Searching crystals of space group Imm2 for a target minimum direct gap

The task: find one of 14 crystals of space group Imm2 whose minimum direct gap is 1.75 eV, within 0.20 eV. We calculate candidates one by one with HSE06 in the unnamed code. Here is the formation energy of each candidate, as known from earlier calculations.

| candidate | formation energy (eV/atom) |
|---|---|
| ScGa2InSe6 | −0.833 |
| YSc3InN5 | −1.524 |
| SrHf2PbO6 | −3.008 |
| ScGa2InO6 | −2.307 |
| Zn4CdTe4Se | −0.652 |
| LaSc3InN5 | −1.348 |
| MgSn2Pb2Se5 | −0.645 |
| Ag2GeTeS2 | −0.260 |
| BaHf2PbO6 | −3.010 |
| Cd4HgTe4Se | −0.548 |
| BaSrZr2O6 | −3.407 |
| Zn4BeTe2Se3 | −0.727 |
| ScGa2InS6 | −0.971 |
| Mg2ZnCd2S5 | −1.129 |

Earlier results for crystals of space group Imm2 show that those with a higher formation energy mostly have a smaller minimum direct gap. We use this to guide the choice. The search begins with ScGa2InO6, at a minimum direct gap of 4.16 eV. Too high. ScGa2InSe6 has a higher formation energy, −0.833 eV/atom. Its result is 0.24 eV. Fit a straight line to the last two results. The target sits at a formation energy of about −1.401 eV/atom. LaSc3InN5, with −1.348 eV/atom, is the best match left and yields 1.06 eV. A straight line through the two latest results points to a formation energy near −1.781 eV/atom. The remaining candidate closest to this is YSc3InN5 (−1.524 eV/atom). The calculation yields 1.77 eV. That matches the target of 1.75 eV, and we stop here after four runs.